# Which of the crystals of space group Pm has the wanted band gap

I wanted one of 11 crystals of space group Pm with a band gap of 2.676 eV, within 0.100 eV. The candidates were calculated one by one with LAK in VASP 6.6.1. The atomic positions and cells were relaxed with r2SCAN first, and the calculations here were run on those structures. Known mean atomic mass for all candidates:

```
candidate   mean atomic mass (u)
Zn6WMoN8                   49.01
Mg3Zn5S8                   41.02
In3Ag3PbSb                124.63
Mg3Zn5Te8                  88.79
SiGe2Sn                    73.01
ZnAl2GeN4                  31.00
Mg3Zn5Se8                  64.47
Nb2Mo2SeS5                 61.70
Nb2Mo2Se5S                 80.46
Ti3TaSi3Ge                 60.18
AgAuPd4Sn4                120.54
```

For crystals of space group Pm, earlier results suggest that those with a higher mean atomic mass mostly have a smaller band gap. That helps narrow down which candidate to try.

The first calculation is for Nb2Mo2Se5S. It gives 0.000 eV. Too low. Moving to a lower mean atomic mass, the next candidate is Mg3Zn5S8 (41.02 u), which gives 3.605 eV. Drawing a straight line through the previous two points, the target should be near a mean atomic mass of 51.18 u. The nearest remaining candidate is Zn6WMoN8, at 49.01 u, which gives 2.678 eV. This crystal fits 2.676 eV, which means the search is over after three runs.